Goal: find the biaxial strain in the (0001) plane at which the minimum direct gap of WMoTe4 (P-6m2) reaches 1.291 eV, within 0.009 eV. We run GLLB-SC calculations in GPAW 26.7.0. Before these calculations, another method, rev-vdW-DF2, relaxes the crystal structures. We can run the calculations only at -2.4, -1.6, -0.8 and 0 %.

First run at 0 %: 1.227 eV. The value from the first run, at an end of the range, is too low. The search therefore continues on the remaining side with −0.8 %, and the result is 1.286 eV. This is within the tolerance, so the search stops here.